Aim: find the biaxial strain in the (010) plane at which RbNa5S6 (Amm2) has a density of 2.31 g/cm³, within 0.01 g/cm³. The runs use PET-OMat-S+D3(BJ) in UPET 0.3.1. We can run at -1.5, 0, +1.5 and +3 % and at no other settings.

First run at -1.5 %: 2.34 g/cm³. Because stretching a crystal usually lowers its density, and the current value is too high, 0 % is the setting to try next. It gives 2.30 g/cm³.

Inside the tolerance, so no further runs are needed. Two runs in all. For the record, interpolation gives about -0.38 % as the setting for exactly 2.31 g/cm³.